Share of S replaced by Se required for a target lattice parameter a in Cu2HgSiS4 (I-42m)

This search finds the share of S replaced by Se for which Cu2HgSiS4 (I-42m) reaches a lattice parameter a of 5.460 Å, with a tolerance of 0.010 Å. Runs use PET-MAD-S 1.6 in UPET. Permitted settings for the runs are 0, 25, 50, 75 and 100 %. Intermediate values are not available.

A first calculation at 50 % yields 5.616 Å. Above target, direction unknown. Next run at 75 %: 5.681 Å.

The step moved away from the target, so 25 % is tried instead: 5.536 Å. Continuing in the same direction to 0 % gives 5.467 Å. That meets the target within the tolerance. The search stops here after four runs.

For reference, the runs described above are tabulated below in chronological order.

```
share replaced (%)  a (Å)
50                  5.616
75                  5.681
25                  5.536
0                   5.467
```